A band gap on the k-point mesh of 0.8 eV, within 0.1 eV, is the target of this search among 15 crystals that contain iron. For each candidate, the band gap on the k-point mesh is obtained from a separate PBE+U calculation in VASP. Zero stands for any gap under 0.1 eV. The following table lists the formation energy of every candidate, as known from earlier calculations.

```
candidate   structure  formation energy (eV/atom)
Fe6Pb4O13        Fmm2                       −1.56
GdFe11W          Imm2                       −0.01
Rb3FeSn2O7       C2/c                       −1.85
Rb3ZnFe2F9   P6_3/mmc                       −2.79
Fe2CoBiO6      P2_1/c                       −1.40
VFeSnO6        P4_2nm                       −2.00
V2FeNiO8         C2/m                       −1.86
La3FeO6        Cmc2_1                       −3.37
KMn4Fe3O12       Im-3                       −1.72
LaYFe2O6       Pmc2_1                       −2.87
FeNiAgF6       P4_2nm                       −2.20
FeCuPO4          Pnma                       −1.89
Na2CdFeF7        Imma                       −2.73
KTl2FeF6        Fm-3m                       −2.53
GdYFe2O6       Pmc2_1                       −2.86
```

The choice of candidates is guided by earlier results for crystals that contain iron, in which a higher formation energy mostly goes with a smaller band gap on the k-point mesh.

1. For FeNiAgF6, the first candidate, the calculated band gap on the k-point mesh is 1.6 eV.
2. A higher formation energy is sought in the next candidate because the last result lies above the target. This leads to KMn4Fe3O12, with −1.72 eV/atom, which gives 0.0 eV.
3. From the last two results, a linear estimate points to a formation energy of roughly −1.96 eV/atom. Among those left, VFeSnO6 is closest with −2.00 eV/atom. It returns 0.9 eV.

The target is thereby met within the tolerance, and this crystal is taken as the one looked for.